### Finding the biaxial strain in the (001) plane at which NaH (rock salt) reaches a given volume per atom

Which biaxial strain in the (001) plane gives NaH (rock salt) a volume per atom of 13.31 Å³, within 0.02 Å³? Runs with PBEsol in Quantum ESPRESSO settle the question. Calculations are available only at the following settings: -2.25, -1.5, -0.75 and 0 %.

The run at 0 % comes first and gives 13.78 Å³. The value so far is too high. Since stretching a crystal usually gives it more volume, the next run uses −0.75 %, which gives 13.63 Å³. The last two runs, joined by a straight line, meet the target at about −2.35 %. The run at −2.25 %, the nearest available, gives 13.32 Å³. This is within the tolerance, which ends the search after three runs.

The runs described above are listed below in the order in which they were made.

<table>
<tr><th>strain (%)</th><th>volume per atom (Å³)</th></tr>
<tr><td>0</td><td>13.78</td></tr>
<tr><td>−0.75</td><td>13.63</td></tr>
<tr><td>−2.25</td><td>13.32</td></tr>
</table>